Finding the biaxial strain in the (11-20) plane that gives MgZnCdO3 (P3m1) a chosen band gap

At which biaxial strain in the (11-20) plane does the band gap of MgZnCdO3 (P3m1) reach 2.818 eV, within 0.020 eV? We answer this with HSE06@PBE calculations in GPAW 26.7.0. The crystal structures used here come from an earlier relaxation with PBEsol. Our calculations admit no settings other than -2, -1, 0, +1 and +2 %.

We start the search at 0 %, which gives 2.718 eV.

Too low a value and only one run leave the direction open. A second calculation at +1 % returns 2.613 eV.

A straight line through the two latest runs meets the target near -1.0 %. The closest setting on offer is -1 %. It returns 2.768 eV.

A straight line through the last two runs reaches the target at about -1.6 %. The nearest available setting is -2 %, and it gives 2.813 eV.

Here the result reaches the target of 2.818 eV within the tolerance, and the search ends.